We run SIESTA with PBE+U on LiCoSeO (R3m) and change the pressure until the lattice parameter a lands on 3.164 Å, within 0.003 Å. The runs are limited to 0, 1.5, 3, 4.5 and 6 GPa, and nothing in between.

Our first try is at 0 GPa, and it comes out at 3.196 Å. Right now we are too high. Here the physics helps: pressure usually shortens the lattice parameters. That points us to 3 GPa, which gives 3.164 Å. This one lands close enough to 3.164 Å, inside the tolerance, and the search ends.